Matching a target band gap within a set of crystals that contain indium

We searched 10 crystals that contain indium for a band gap of 2.3 eV (within 0.1 eV). The band gap of each candidate was computed in turn with HSE06 in VASP. All structures were taken from an earlier relaxation with r2SCAN.

We start from the mean atomic mass, known in advance for all candidates:

```
candidate  structure  mean atomic mass (u)
AlIn3N4           Cm                  53.4
Sc2In2BN5        R3m                  40.0
In2SbAs         P4mm                 106.6
In2BiAs        P-4m2                 128.4
AlIn2BN4         I-4                  40.4
Sc2AlInN4       P3m1                  36.0
InTlS2        I4/mcm                  95.8
GaInSbAs        Pmm2                  95.3
AlInP2         P-4m2                  50.9
InTlSe2          R3m                 119.3
```

For crystals that contain indium, earlier results indicate that the band gap is mostly smaller where the mean atomic mass is higher. We rely on this when choosing candidates.

First in line is Sc2AlInN4. Its band gap is 2.8 eV. Since the value is too high, the next candidate should have a higher mean atomic mass. We chose AlIn3N4, with 53.4 u, and found 1.4 eV. A straight line through the last two results puts the target at a mean atomic mass of about 42.2 u. Of the candidates left, AlIn2BN4 comes nearest, with 40.4 u, and it gives 2.6 eV. This is too high, so we turn to a crystal with a higher mean atomic mass: AlInP2, whose mean atomic mass is 50.9 u. It gives 2.3 eV. This is within the tolerance of the target value, so this crystal is the one we were looking for, found after four runs.